# Finding the pressure that gives AlGaIn2S6 (P-6m2) a chosen volume per atom

We want the pressure that brings the volume per atom of AlGaIn2S6 (P-6m2) to 20.563 Å³. A deviation of up to 0.020 Å³ is accepted. The runs use r2SCAN, in the unnamed code. The available settings are 0, 0.5, 1, 1.5 and 2 GPa. No others can be run.

Run one, at 0 GPa, returns 20.903 Å³. The current value is too high. It is known that pressure lowers the volume per atom. This points towards 1 GPa, which gives 20.666 Å³. Fit a straight line to the last two points. It meets the target at about 1.43 GPa. So the next run is at 1.5 GPa, the nearest setting, and gives 20.552 Å³. That lies within the tolerance. The search is complete after three runs.